**The strain along [001] under uniaxial stress at which CdS (zinc blende) attains a specified transverse strain**

At which strain along [001] under uniaxial stress does the transverse strain of CdS (zinc blende) reach -0.7 %, within 0.1 %? This is determined here through PBEsol+D3(BJ) calculations in SIESTA. The runs were restricted to -3, -1.5, +1.5 and +3 %, and no other settings can be evaluated.

The search begins at -1.5 %, which gives 0.7 %.

At this stage the result is too high. It is known that a crystal that is stretched in one direction usually shrinks across it. The search therefore moves to +3 %, where the value is -1.3 %.

A linear estimate from the last two results places the target near +1.6 %. At +1.5 %, the closest setting available, the value is -0.7 %.

The target is thereby reached within the tolerance, which ends the search after a total of three runs.

For reference, every run from the preceding account is given below in the sequence in which it was made.

| strain (%) | transverse strain (%) |
|---|---|
| -1.5 | 0.7 |
| 3 | -1.3 |
| 1.5 | -0.7 |